# Which pressure gives Al3Pt2 (P-3m1) the wanted volume per atom

At which pressure does the volume per atom of Al3Pt2 (P-3m1) reach 15.445 Å³, within 0.060 Å³? We answer this with MEAM calculations in LAMMPS. The available runs cover 0, 5, 10 and 15 GPa and no other settings.

We start at 5 GPa and obtain 15.788 Å³.

The current result is too high, and pressure lowers the volume per atom. The next run therefore uses 15 GPa and yields 15.079 Å³.

From a linear estimate on the last two points, the target lies at about 9.8 GPa. The run at the nearest setting, 10 GPa, gives 15.409 Å³.

The result matches the target of 15.445 Å³ within the tolerance, and the search stops after three runs.